### Screening point defects in crystals that contain gallium by maximum gap near the Fermi level

Task: among 10 point defects in crystals that contain gallium, find one with a maximum gap near the Fermi level of 0.6 eV, within 0.1 eV. Each candidate is calculated separately with PBEsol in VASP 6.6.1.

For each candidate, the distance to the site's neighbours was obtained in earlier calculations. The values are collected here.

<table>
<tr><th>candidate</th><th>crystal structure</th><th>defect</th><th>mean distance to neighbours (Å)</th></tr>
<tr><td>MgGa2O4</td><td>Imma</td><td>Zn-doped, cell of 28 atoms</td><td>2.056</td></tr>
<tr><td>GaAlAs2</td><td>P-4m2</td><td>Se-doped, cell of 32 atoms</td><td>2.552</td></tr>
<tr><td>ScGaInN3</td><td>P3m1</td><td>8.33% O</td><td>2.260</td></tr>
<tr><td>Al2GaBP4</td><td>Pmm2</td><td>Ge-doped, cell of 32 atoms</td><td>2.429</td></tr>
<tr><td>AlGaAg2Te4</td><td>I-4</td><td>Zn-doped, cell of 32 atoms</td><td>2.621</td></tr>
<tr><td>AlGa2AsP2</td><td>P3m1</td><td>Se-doped, cell of 24 atoms</td><td>2.527</td></tr>
<tr><td>AlGa5P6</td><td>Cm</td><td>6.67% Si</td><td>2.281</td></tr>
<tr><td>GaAl3As4</td><td>P-43m</td><td>In-doped, cell of 32 atoms</td><td>2.608</td></tr>
<tr><td>AlGa3O6</td><td>Cm</td><td>Sc-doped, cell of 30 atoms</td><td>1.963</td></tr>
<tr><td>InGaZnO4</td><td>R3m</td><td>6.25% N</td><td>2.128</td></tr>
</table>

The choice is guided by earlier results for point defects in crystals that contain gallium, where a smaller maximum gap near the Fermi level is mostly found together with a larger distance to the site's neighbours. First, In-doped GaAl3As4 is calculated, giving 1.1 eV. That is too high, so the next candidate should have a larger distance to the site's neighbours: Zn-doped AlGaAg2Te4, with 2.621 Å. It gives 0.6 eV. Since the result lies within the tolerance, the search is over and this crystal is the one sought.